Finding a crystal with a chosen volume per atom among crystals that contain niobium

The question is which of 9 crystals that contain niobium has a volume per atom of 21.264 Å³, to within 0.100 Å³. To answer it, we calculate the volume per atom candidate by candidate, using PBE+D3(BJ) in VASP. The table below lists the mean atomic mass of each candidate, which we already know.

```json
[
  {"candidate": "NbReSeS3 (P3m1)", "mean atomic mass (u)": 76},
  {"candidate": "TaNb3Se8 (P2/m)", "mean atomic mass (u)": 91},
  {"candidate": "TaNbW2Se8 (Pmm2)", "mean atomic mass (u)": 106},
  {"candidate": "NbV3Se4S4 (P-6m2)", "mean atomic mass (u)": 57},
  {"candidate": "Nb2Mo2TeSe7 (Pm)", "mean atomic mass (u)": 88},
  {"candidate": "NbPt2Se6 (C2/m)", "mean atomic mass (u)": 106},
  {"candidate": "NbPtSnS6 (Cm)", "mean atomic mass (u)": 67},
  {"candidate": "ZrTiTaNbS8 (P2/m)", "mean atomic mass (u)": 56},
  {"candidate": "NbW2MoSe8 (Pmm2)", "mean atomic mass (u)": 99}
]
```

For crystals that contain niobium, a higher mean atomic mass mostly goes with a larger volume per atom, as earlier results show. That helps us decide which candidate to try.

The first candidate is ZrTiTaNbS8, which gives 19.022 Å³. The value is below the target. We move to a higher mean atomic mass and pick TaNb3Se8, with 91 u, which gives 21.318 Å³. So this is the crystal we were looking for, and the search stops here after two runs.